Calculations with evGW@r2SCAN in VASP 6.6.1 are run on one candidate at a time to find which of 9 crystals that contain lithium has a band gap of 4.0 eV, within 0.1 eV. Before the calculations, the structures were relaxed using HSE06. Each candidate's mean atomic mass is known in advance:

```
candidate         mean atomic mass (u)
LiNbO3 (R3c)                      29.6
Li8ZrSnO8 (Amm2)                  21.9
Li8SiSnO8 (Amm2)                  18.4
Li8SnPbO8 (Amm2)                  28.3
Li2LaAlO4 (C2/m)                  30.5
LiScO2 (R-3m)                     21.0
Li3BiO4 (I-43m)                   36.7
LiGaS2 (I-42d)                    35.2
Li3NbO4 (I-43m)                   22.2
```

In crystals that contain lithium, as earlier results show, a smaller band gap mostly accompanies a higher mean atomic mass. The search uses this as a guide.

1. Starting with Li8SnPbO8, the calculated band gap is 4.9 eV.
2. Above target. Next is LiGaS2, whose mean atomic mass is higher, at 35.2 u. It returns 5.4 eV.
3. LiGaS2 runs against the expected trend and moves away from the target. Other factors besides the mean atomic mass play a part. The search continues. As the value is above the target, Li3BiO4 is chosen next for its higher mean atomic mass of 36.7 u. It yields 4.0 eV.

That matches the target of 4.0 eV within the tolerance, so this is the crystal looked for, found after three runs.